Which of the crystals of space group I-4 that contain sulfur has the lattice parameter a we want

Goal: find, among 13 crystals of space group I-4 that contain sulfur, a crystal with a lattice parameter a of 5.6561 Å, within 0.0200 Å. We run PET-OMat-S in UPET 0.3.1 on one candidate at a time.

We start from the mean atomic mass of each candidate, which is already known:

```
candidate  mean atomic mass (u)
MnCu2SnS4                    54
LiBePS4                      25
ZnCu2SiS4                    44
ZnCu2GeS4                    49
Ga2HgS4                      67
In2AgAuS4                    83
BeSO4                        18
AlGaAg2S4                    55
Al2CuAgS4                    44
ZnGa2S4                      48
MgZnCd2S4                    55
TiZnCu2S4                    46
MnGa2S4                      46
```

For crystals of space group I-4 that contain sulfur, a higher mean atomic mass has mostly gone with a larger lattice parameter a in earlier results, so that's a useful guide here. Starting with BeSO4, the result is 4.6062 Å. Since the result is below the target, we pick Ga2HgS4 with its higher mean atomic mass of 67 u. That gives 5.6518 Å. So the search stops here: this crystal is the one, found after two runs.